## A target formation energy among crystals that contain manganese

Among 12 crystals that contain manganese, we seek one with a formation energy of -0.1819 eV/atom, allowing a deviation of 0.0200 eV/atom. Each candidate is calculated separately with SevenNet-0, using SevenNet 0.13.0.

Earlier calculations give the volume per atom of each candidate, and these values are listed in the following table.

| candidate | volume per atom (Å³) |
|---|---|
| Mn6GaPbC2 (P4/mmm) | 12.037 |
| TiMnCo2 (Heusler) | 12.541 |
| HfMnCo (Imma) | 14.007 |
| MnAl4 (Im-3m) | 17.684 |
| MnPt (P4/mmm) | 15.200 |
| Mn2Cu2SbAs (P2_1/m) | 15.875 |
| Mn3Fe3Ni2 (P4mm) | 10.825 |
| MnCoNi5Pt (Pmmm) | 11.663 |
| Mn6PtRuN2 (P4/mmm) | 11.481 |
| MnPb3Te2Se2 (Pm) | 31.799 |
| MnFe5 (C2/m) | 11.310 |
| MnSb (NiAs type) | 20.275 |

The choice of candidates followed a trend seen in earlier results for crystals that contain manganese, where a larger volume per atom mostly comes with a lower formation energy.

The search begins with MnFe5, and the calculation gives 0.0267 eV/atom. Since the value lies above the target, the search moves to a larger volume per atom and takes MnAl4 (17.684 Å³), which yields -0.1810 eV/atom. That result matches the target of -0.1819 eV/atom, so this crystal is the one that was sought.